We want a crystal among 10 crystals that contain magnesium whose elastic constant C13 is 72.2 GPa to within 2.0 GPa. Each candidate is calculated separately with PET-OMat-S in UPET 0.3.1. Each candidate's volume per atom is already available from earlier calculations, as shown here.

\begin{tabular}{lr}
\hline
candidate & volume per atom (Å³) \\
\hline
CaMg2AsP (P3m1) & 22.76 \\
MgZn2CdS4 (P3m1) & 22.37 \\
Mg4Hg2SeS5 (P3m1) & 24.93 \\
MgZn3Se4 (P-4m2) & 24.44 \\
Mg2SiGeO6 (R3) & 9.57 \\
Mg2Pd (P6\_222) & 19.25 \\
Mg3Hg3SeS5 (P3m1) & 25.58 \\
MgSiO3 (R3c) & 8.63 \\
Mg2SbBr (R-3m) & 27.14 \\
Mg6AgAu (P4/mmm) & 19.82 \\
\hline
\end{tabular}

Among crystals that contain magnesium, a larger volume per atom has mostly gone with a lower elastic constant C13 in earlier results, and the search uses this.

For Mg4Hg2SeS5, the first candidate, the calculated elastic constant C13 is 36.5 GPa.

Since the value falls short of the target, we pick Mg2Pd, with a smaller volume per atom of 19.25 Å³. Its result is 39.5 GPa.

To raise the value, the next choice has a smaller volume per atom: Mg2SiGeO6, with 9.57 Å³, giving 72.4 GPa.

The result meets the target, so this crystal ends the search.